# Selecting crystals of space group Cc by their band gap: a worked example

Goal: among 11 crystals of space group Cc, find one whose band gap is 0.81 eV within 0.08 eV. Method: PBEsol calculations in VASP 6.6.1, one candidate after another. The table below lists the mean atomic mass of each candidate, which is already known.

```json
[
  {"candidate": "Ga2Te3", "mean atomic mass (u)": 104.45},
  {"candidate": "GaInTeS2", "mean atomic mass (u)": 75.25},
  {"candidate": "LiAgCO3", "mean atomic mass (u)": 29.14},
  {"candidate": "LiAgSe3C", "mean atomic mass (u)": 60.62},
  {"candidate": "SiGeP2O", "mean atomic mass (u)": 35.73},
  {"candidate": "InSbSe3", "mean atomic mass (u)": 94.70},
  {"candidate": "Sc2Al2GaSb5", "mean atomic mass (u)": 82.24},
  {"candidate": "VCuAsO6", "mean atomic mass (u)": 31.71},
  {"candidate": "PNO", "mean atomic mass (u)": 20.33},
  {"candidate": "Li2GeS3", "mean atomic mass (u)": 30.45},
  {"candidate": "HfSi2N4", "mean atomic mass (u)": 41.53}
]
```

For crystals of space group Cc, earlier results give a useful rule: when the mean atomic mass is higher, the band gap is mostly smaller. The choice below follows this rule.

Candidate 1 is SiGeP2O, with a calculated band gap of 1.05 eV.

The result is above the target. The next choice is a crystal with a higher mean atomic mass: HfSi2N4, at 41.53 u. It gives 1.86 eV.

Against the expected tendency, HfSi2N4 moved the result away from the target. The mean atomic mass alone does not determine the outcome. The search goes on. To lower the result, we choose a higher mean atomic mass. The candidate LiAgSe3C (60.62 u) gives 0.76 eV.

No further crystals need to be checked, because this result is within the tolerance. This crystal is the one that was looked for.